The aim is to find which of 8 crystals of space group R3m has a minimum direct gap of 0.87 eV, within 0.07 eV. The minimum direct gap is calculated for one candidate at a time with LDA in FLEUR MaX-R8.1. Before the calculations, the structures were relaxed using HSE06+D3.

Known values of mean atomic mass for each candidate are given in the table.

```
candidate	mean atomic mass (u)
MoS2	53.36
WS2	82.65
InSe	96.90
MoSe2	84.63
InBiSe3	112.14
InBiS3	84.00
MoH3F3	22.28
Bi2Te3	160.15
```

For crystals of space group R3m, earlier results indicate that the minimum direct gap is mostly smaller when the mean atomic mass is higher. This rule guided the next choice.

1. The search begins with WS2, which gives 1.91 eV.
2. The value exceeds the target. Next is Bi2Te3, whose mean atomic mass is higher, at 160.15 u. The result is 0.24 eV.
3. Since the value is too low, the next candidate should have a lower mean atomic mass. InBiSe3 (112.14 u) is chosen and gives 0.88 eV.

This crystal is therefore the one that was looked for.